The pressure at which the lattice parameter a of LuYZrTa (Pmm2) reaches 3.1406 Å, within 0.0050 Å, is sought by calculations with SevenNet-l3i5 in SevenNet. Runs are possible only at the following settings: 0, 2, 4 and 8 GPa.

A first run is made at 4 GPa and gives 3.1128 Å.
Because pressure usually shortens the lattice parameters, and the value so far is too low, the search was moved to 2 GPa. A value of 3.1414 Å was found.
With this, 3.1406 Å is reached within the tolerance, and no further setting is tried.